## Solution: choosing one of the crystals of space group Pmmm by its bulk modulus

I search 11 crystals of space group Pmmm for a bulk modulus of 142.8 GPa, allowing 8.0 GPa. One candidate at a time, I compute the bulk modulus with PET-OMat-S in UPET 0.3.1. Earlier calculations give the mean nearest-neighbour distance of each candidate, as listed below.

```json
[
  {"candidate": "Mn2NiPt", "mean nearest-neighbour distance (Å)": 2.6027},
  {"candidate": "Zn4AuPd2Pt", "mean nearest-neighbour distance (Å)": 2.6941},
  {"candidate": "Na2In3SnPb2", "mean nearest-neighbour distance (Å)": 3.3500},
  {"candidate": "Fe3CoNi2", "mean nearest-neighbour distance (Å)": 2.5070},
  {"candidate": "Fe2Co3Ni2Pt", "mean nearest-neighbour distance (Å)": 2.5009},
  {"candidate": "MnMoB4", "mean nearest-neighbour distance (Å)": 1.9289},
  {"candidate": "Mn2AlAu", "mean nearest-neighbour distance (Å)": 2.6722},
  {"candidate": "Fe2CoPd", "mean nearest-neighbour distance (Å)": 2.5302},
  {"candidate": "TaIrO4", "mean nearest-neighbour distance (Å)": 2.0088},
  {"candidate": "Pb4TeSe2S", "mean nearest-neighbour distance (Å)": 3.0748},
  {"candidate": "Ce4CdCu2Au", "mean nearest-neighbour distance (Å)": 2.9470}
]
```

In earlier results for crystals of space group Pmmm, the bulk modulus is mostly lower when the mean nearest-neighbour distance is larger. This tells me which candidate to try.

My first choice is Fe2Co3Ni2Pt, which gives 180.0 GPa. To bring the value down I need a larger mean nearest-neighbour distance, so I calculate Zn4AuPd2Pt (2.6941 Å) and find 141.3 GPa. With this I have found the crystal for the target of 142.8 GPa after two runs.